This search looks for the thickness of a film with (001) faces that brings the surface energy of WMo (P2_1/m) to 3.77 J/m² within 0.01 J/m². All runs use PBEsol in Quantum ESPRESSO 7.5. Only the settings 5.1, 10.3, 15.4 and 20.5 Å were available for the runs.

With the setting at 5.1 Å, the first result is 3.65 J/m². With the first setting already at the limit of the range and its result too low, every remaining candidate lies on one side. Next in line is 15.4 Å, with a result of 3.73 J/m². Since the value moved toward the target without reaching it, the setting is pushed on to 20.5 Å. The result is 3.77 J/m². This is within the tolerance, and the search ends after three runs.